Finding the pressure that gives ReAsF (P-6m2) the density we want

Our goal here is a density of 10.571 g/cm³ for ReAsF (P-6m2), within 0.010 g/cm³. We vary the pressure and calculate each setting with optB86b-vdW in VASP 6.6.1. Here the calculations cover 0, 0.5, 1 and 1.5 GPa and no other settings.

Our first try is at 0.5 GPa, and it comes out at 10.512 g/cm³.

Right now we are too low. Here the physics helps: pressure raises the density. That points us to 1.5 GPa, which gives 10.639 g/cm³.

Fitting a straight line to the last two results, we land at roughly 0.96 GPa. The closest setting is 1 GPa, and there we get 10.577 g/cm³.

That is within the tolerance, so we stop here after three runs.